To find the biaxial strain in the (001) plane at which CsKY2Cd2N4 (I-42m) attains a band gap of 0.478 eV, within 0.008 eV, we performed a series of r2SCAN+rVV10 calculations with VASP. Prior to these calculations, the crystal structures were relaxed with PBEsol. Since runs are possible only at -1.6, -0.8, 0, +0.8 and +1.6 %, the answer is restricted to these values.

The first calculation, at 0 %, gives 0.459 eV. The value is below the target, but a single point cannot reveal which way to move, so a further calculation at -0.8 % was performed. It gives 0.500 eV. Between the neighbouring settings -0.8 % and 0 % the result passes the target of 0.478 eV, yet neither setting gives a value within the tolerance, so the search concluded without a match. The nearer result belongs to 0 % (0.459 eV), and interpolating linearly suggests the target would be met at about -0.37 %.